This search runs through 8 films that contain indium to find an ionisation energy of 5.03 eV, allowing 0.03 eV. Calculations with r2SCAN in VASP are done for one crystal at a time. Prior to the calculations, each structure was relaxed using PBE.

Earlier calculations give the band gap for every candidate. The values are as follows.

```json
[
  {"candidate": "AlGa2In2P5(11-20)", "crystal structure": "R3m", "film": "4.0 Å", "band gap (eV)": 2.24},
  {"candidate": "In5AsP4(100)", "crystal structure": "I-4m2", "film": "8.5 Å", "band gap (eV)": 1.40},
  {"candidate": "GaInSbP(11-20)", "crystal structure": "P3m1", "film": "8.5 Å", "band gap (eV)": 1.16},
  {"candidate": "AlGaInP3(010)", "crystal structure": "Imm2", "film": "4.0 Å", "band gap (eV)": 2.00},
  {"candidate": "AlIn2Sb2As(11-20)", "crystal structure": "P3m1", "film": "9.0 Å", "band gap (eV)": 1.16},
  {"candidate": "In2Se3(100)", "crystal structure": "Imm2", "film": "10.4 Å", "band gap (eV)": 1.45},
  {"candidate": "Al2Ga2InSb5(11-20)", "crystal structure": "R3m", "film": "8.9 Å", "band gap (eV)": 0.98},
  {"candidate": "In5As4P(100)", "crystal structure": "I-4m2", "film": "6.5 Å", "band gap (eV)": 0.78}
]
```

Earlier results for films that contain indium show that those with a larger band gap mostly have a higher ionisation energy. This guides the choice.

1. The calculation for AlGaInP3(010), the first candidate, yields 5.75 eV.
2. The result exceeds the target. The next candidate should have a smaller band gap, and GaInSbP(11-20), at 1.16 eV, is chosen. It yields 5.05 eV.

The target is reached with GaInSbP(11-20), at 5.05 eV, after two runs.